**Finding the pressure that gives TiAl2Ag (P4/mmm) a chosen change in volume per atom**

For TiAl2Ag (P4/mmm), the change in volume per atom depends on the pressure. The search seeks a change in volume per atom of -3.7 %, within 0.2 %. The calculations use VASP 6.6.1 with PBE. Calculations are available only at 1.5, 3, 4.5 and 6 GPa.

The search starts at 1.5 GPa. This gives -1.3 %. A result that is too high at an extreme setting leaves settings on one side only. The search therefore continued with 3 GPa. This run gave -2.6 %.

By a linear estimate, the target lies at about 4.3 GPa. The run is made at 4.5 GPa, the nearest possible setting. It yields -3.7 %. This is within the tolerance, and the search ended.